Which biaxial strain in the (001) plane brings the minimum direct gap of Al2AsP (P-4m2) to 1.189 eV, within 0.020 eV? PBE calculations in Elk give the answer. Before these calculations, the crystal structures had been relaxed with PBEsol. The only available settings are 0, +1.5, +3 and +4.5 %.

A first run at +1.5 % yields 1.338 eV. The result is too high. To find the direction, a second run is made at +4.5 %, which gives 1.047 eV. Drawing a straight line through the last two results puts the target near +3.0 %. The closest available setting is +3 %, which gives 1.186 eV. With this result inside the tolerance, the search is complete.